Search over pressure for a target maximum zone-centre phonon frequency without LO shift of KPb2PCl2 (P-6m2)

The pressure is sought at which the maximum zone-centre phonon frequency without LO shift of KPb2PCl2 (P-6m2) comes to 261.32 cm⁻¹, to within 2.00 cm⁻¹. Runs use PBEsol with GPAW 26.7.0. The entries for this crystal cover 0, 2, 4, 6 and 8 GPa and no other settings.

At 2 GPa, the starting point, the result is 248.51 cm⁻¹.

Since the result falls short of the target and a single run cannot show the direction, 6 GPa is tried next. The result is 271.84 cm⁻¹.

By linear estimate from the last two runs, the target lies near 4.2 GPa. The run at 4 GPa, the closest setting available, gives 260.73 cm⁻¹.

This value is close enough to 261.32 cm⁻¹, so no further runs are needed. Total: three runs.